The question here is at which strain along [001] under uniaxial stress the minimum direct gap of Cs2YAgCl6 (Fm-3m) reaches 3.958 eV, within 0.009 eV. I answered it with PBEsol calculations in GPAW. Keep in mind that we can run it at 0, +1.5, +3 and +4.5 %, and at no other setting.

The first run was at 0 %, with a result of 4.023 eV.

Next comes +1.5 %, with a result of 3.957 eV. The reason for this choice is that the first run, at an end of the available settings, gave a value that was too high, which leaves only one side open. That meets the target within the tolerance, so there was no need to go further. In all, the search used two runs.